## Searching among crystals that contain platinum for a target bulk modulus

Using GPAW 26.7.0 with PBE+D3(BJ), we calculate the bulk modulus of one candidate at a time until one of the 12 crystals that contain platinum comes within 3.0 GPa of 77.9 GPa. Before starting, it helps to look at what is already known. The formation energy of each candidate has been calculated before and is given below.

```json
[
  {"candidate": "PtAs2", "structure": "CdI2 type", "formation energy (eV/atom)": -0.180},
  {"candidate": "PtSnS4", "structure": "C2/m", "formation energy (eV/atom)": -0.520},
  {"candidate": "PtAs2", "structure": "Pa-3", "formation energy (eV/atom)": -0.512},
  {"candidate": "HfPtSe2S2", "structure": "Pm", "formation energy (eV/atom)": -0.891},
  {"candidate": "PtSnS4", "structure": "P2/m", "formation energy (eV/atom)": -0.523},
  {"candidate": "HfPtSe3S", "structure": "Cm", "formation energy (eV/atom)": -0.856},
  {"candidate": "PtSn2S6", "structure": "P-3m1", "formation energy (eV/atom)": -0.514},
  {"candidate": "TiPtS4", "structure": "P2/m", "formation energy (eV/atom)": -0.857},
  {"candidate": "Pt2SnS6", "structure": "P-31m", "formation energy (eV/atom)": -0.501},
  {"candidate": "HfPtSe4", "structure": "P2/m", "formation energy (eV/atom)": -0.758},
  {"candidate": "PtSeS", "structure": "P-3m1", "formation energy (eV/atom)": -0.397},
  {"candidate": "HfPtS4", "structure": "P2/m", "formation energy (eV/atom)": -0.989}
]
```

The search is guided by a trend seen in earlier results for crystals that contain platinum, where a higher formation energy mostly goes with a higher bulk modulus.

The first candidate is HfPtSe4, and its bulk modulus comes out as 39.4 GPa. Since we are below the target, we move to a higher formation energy. The candidate is Pt2SnS6 (-0.501 eV/atom), and it gives 41.3 GPa. To bring the result up, we pick a crystal with a higher formation energy, namely PtAs2 (CdI2 type) at -0.180 eV/atom. The calculation gives 106.6 GPa. The linear estimate gives a formation energy of about -0.321 eV/atom. The nearest candidate left is PtSeS, whose formation energy is -0.397 eV/atom, and its result is 65.3 GPa. After four runs, the search ends without a match. The results so far, together with the rule that guided the search, place the wanted crystal at a formation energy between -0.397 eV/atom and -0.180 eV/atom, but none of the untried candidates falls in that range. The closest result was that of PtSeS, at 65.3 GPa.